For SiO2 (P6_322), we search for the biaxial strain in the (10-10) plane at which the minimum direct gap equals 5.485 eV within 0.010 eV. All runs use PBE in the unnamed plane-wave code. Runs are possible at -1.2, 0, +1.2 and +2.4 %, and at no other setting.

We begin with +1.2 %. The result is 5.434 eV.

The result lies below the target. To find the direction, we run at -1.2 %, which yields 5.537 eV.

Through the last two results, a straight line hits the target near 0.0 %. At 0 %, the nearest setting we can use, we get 5.486 eV.

This matches the target 5.485 eV within the tolerance, so no further run is needed. The search uses three runs.